At which biaxial strain in the (100) plane does the density of MnCu2SnS4 (I-42m) come to 4.348 g/cm³, to within 0.004 g/cm³? Calculations with PBE in VASP are used to answer this. Calculations are available only at the following settings: -1.5, -0.75, 0, +0.75 and +1.5 %.

At +0.75 %, the initial calculation yields 4.285 g/cm³.

So far the result is too low. It is known that stretching a crystal usually lowers its density. The search therefore moves to −0.75 %, which yields 4.327 g/cm³.

The straight line defined by the last two runs meets the target at approximately −1.50 %. The next run is therefore made at −1.5 %, the nearest available setting, giving 4.351 g/cm³.

The deviation from the target is within the tolerance, and the search stops here.